There are 9 candidates, all crystals of three elements. The goal is a volume per atom of 12.591 Å³, with a tolerance of 0.800 Å³. Calculations use vdW-DF-C09 in SIESTA 5.4.2, one crystal at a time.

The mean atomic mass of all candidates is already at hand:

```
candidate          mean atomic mass (u)
YGa5N6 (Cm)                       43.46
Cd3TeSe2 (I-4m2)                 103.80
Bi4Se3S3 (P2/m)                  116.90
HfV3N4 (Cmmm)                     48.42
SrHgBr3 (R3c)                    105.58
TiNb7N8 (Pmmm)                    50.64
InNi2Sn (Heusler)                 87.73
WMoSe4 (P-6m2)                    99.28
Zn3Ni3Ge2 (Pmm2)                  64.68
```

For crystals of three elements, mean atomic mass and volume per atom tend to rise together. Earlier results show a higher mean atomic mass mostly paired with a larger volume per atom. This steers the choice. The search starts with InNi2Sn. The result is 15.392 Å³. Too high. Zn3Ni3Ge2, with a lower mean atomic mass of 64.68 u, comes next. It yields 12.774 Å³. This crystal fits the requirement. No further candidates are needed.